Tuning the transverse strain of Cu3Ag3Sn2 (Pm) through the strain along [010] under uniaxial stress

Which strain along [010] under uniaxial stress gives Cu3Ag3Sn2 (Pm) a transverse strain of 0.7 %? We accept any result within 0.1 %. To find out, we run LDA calculations in VASP. Keep in mind that only a few settings are available. They are -1.5, -0.75, +0.75 and +1.5 %.

At +0.75 %, the first calculation yields -0.3 %. The current value is too low. Here the physics helps, since a crystal that is stretched in one direction usually shrinks across it. The next setting is therefore -0.75 %. It gives 0.3 %. Let us use a straight line through the last two results. It suggests about -1.75 %. The closest setting we can run is -1.5 %. The result there is 0.7 %. We have hit the target within the tolerance. The search is over.